# Which pressure yields the wanted minimum direct gap for Sr2ZrTiO6 (Amm2)

Task: find the pressure at which the minimum direct gap of Sr2ZrTiO6 (Amm2) reaches 3.10 eV, within 0.01 eV. Calculations with PBEsol in GPAW 26.7.0 answer this. Runs are possible only at 0, 2, 4 and 6 GPa.

At 2 GPa, the first result is 3.00 eV. That is too low. One run cannot show which way to go, so a second one follows at 0 GPa. It gives 3.10 eV. Here the search ends, since the result is within the tolerance.